Adjustment of biaxial strain in the (100) plane to set the strain normal to the plane of Zr3HfC2N2 (Cm)

The strain normal to the plane of Zr3HfC2N2 (Cm) was to be brought to −0.71 %, within 0.09 %, by choice of the biaxial strain in the (100) plane. The runs used PBE in VASP 6.6.1. Only the settings -1.5, -0.75, +0.75 and +1.5 % were available for the runs.

A first run at +0.75 % gave −0.45 %. The next setting, +1.5 %, was chosen on the side indicated by the fact that a crystal that is stretched in a plane usually gets thinner across it, as the value so far was too high. It gave −0.89 %. The search ended without a match. The settings +0.75 % and +1.5 % are neighbours, and their results bracketed −0.71 %, yet both fell outside the tolerance. The nearest was +1.5 %, at −0.89 %. Linear interpolation between them placed the target at about +1.19 %.